# Which biaxial strain in the (100) plane gives HfNbC2 (P4/mmm) the wanted Fermi velocity

The target is a Fermi velocity of 6.91 ×10⁵ m/s for HfNbC2 (P4/mmm), with a tolerance of 0.01 ×10⁵ m/s. The setting varied is biaxial strain in the (100) plane. Each run is a WC calculation in Elk 10.4.9. Before these calculations, each structure had been relaxed with PBE. The settings that can be computed are -1.6, -0.8, 0, +0.8 and +1.6 %.

First run: 6.98 ×10⁵ m/s at 0 %. The value lies above the target. A second point is needed. At +0.8 %, the result is 6.91 ×10⁵ m/s. This is within the tolerance of the target. The search ends.